Aim: among 9 films that contain gallium, find one with an ionisation energy of 7.180 eV, within 0.080 eV. Candidates are calculated one by one with PBE in the unnamed code. The mean nearest-neighbour distance of every candidate is already known from earlier calculations. The values are these.

```
candidate         crystal structure    film  mean nearest-neighbour distance (Å)
BaCaGa4P4(11-20)              P-3m1   3.9 Å                                2.431
Ga3Sb2P(010)                   Imm2  19.0 Å                                2.490
AlGaIn2P4(11-20)               P3m1  10.1 Å                                2.427
GaBP2(11-20)                   P3m1   5.3 Å                                2.038
Ga2InAs2P(11-20)               P3m1   6.2 Å                                2.465
AlGaO3(100)                    C2/m   6.0 Å                                1.825
Ga3As2P(010)                   Imm2   6.0 Å                                2.423
GaAlP2(11-20)                   R3m   5.8 Å                                2.358
GaInO3(001)                    C2/m  17.9 Å                                1.918
```

Among films that contain gallium, a larger mean nearest-neighbour distance has mostly gone with a lower ionisation energy in earlier results. The search uses this as a guide, within films that contain gallium.

Starting with Ga3As2P(010), the result is 5.178 eV. Below the target, so the search moves to a smaller mean nearest-neighbour distance. GaInO3(001), with 1.918 Å, gives 6.444 eV. Since the value is too low, AlGaO3(100) is chosen for its smaller mean nearest-neighbour distance of 1.825 Å. Its result is 7.159 eV. This is the crystal in question, and the search ends.